Matching a set formation energy across crystals of space group Cmc2_1

This entry searches 9 crystals of space group Cmc2_1 for a formation energy of -1.2132 eV/atom. A deviation of 0.0500 eV/atom is accepted. Each candidate is calculated in turn with AM05 in SIESTA. The following table lists each candidate with its mean atomic mass.

```
candidate  mean atomic mass (u)
Ti2SN2                     31.2
MgHg2O3                    78.9
Ti2N2O                     27.9
ZnCd2Te3                  112.2
MgTi2O5                    25.0
Na2GeO3                    27.8
Na2SiO3                    20.3
MgZn2O3                    33.8
Na2NiO2                    27.3
```

For crystals of space group Cmc2_1, the mean atomic mass and the formation energy tend to rise together. A higher mean atomic mass usually means a higher formation energy. The search uses this pattern.

The search starts with MgZn2O3. The result is -1.9380 eV/atom. The result falls short. Next comes MgHg2O3, with a higher mean atomic mass of 78.9 u. The calculation gives -1.2443 eV/atom. This crystal is the one that was looked for.